The question: at which pressure does the change in volume per atom of RuSn2 (I4/mcm) reach -10.55 %, within 0.40 %? Calculations with r2SCAN in VASP 6.6.1 answer it. Runs are available only at 5, 10, 15 and 20 GPa.

The starting point is 5 GPa. There the value is -3.39 %. The first run used an extreme setting. Its value is too high. Only settings on one side remain. The next run uses 15 GPa. It gives -8.60 %. Fitting a straight line to the last two runs gives about 18.7 GPa. So the next run is at 20 GPa. It gives -10.71 %. The result is close enough to -10.55 %. The search is complete after three runs.

The runs above are summarized in the table below. They appear in the order in which they were made.

| pressure (GPa) | change in volume (%) |
|---|---|
| 5 | -3.39 |
| 15 | -8.60 |
| 20 | -10.71 |